The mean nearest-neighbour distance of PrO2 (fluorite) as a function of pressure

The task is to find the pressure at which PrO2 (fluorite) has a mean nearest-neighbour distance of 2.3027 Å, to within 0.0020 Å. The calculations use PBEsol in VASP. The calculations can be set up for the following settings and no others: 0, 2, 4, 6 and 8 GPa.

The first run, at 6 GPa, gives 2.2963 Å. It is known that pressure usually brings the atoms closer together. The value so far is too low, so the next run uses 2 GPa, with a result of 2.3114 Å. A straight line through the last two points hits the target at about 4.3 GPa. At 4 GPa, the closest available, we obtain 2.3037 Å. This meets the target of 2.3027 Å within the tolerance, and the search stops.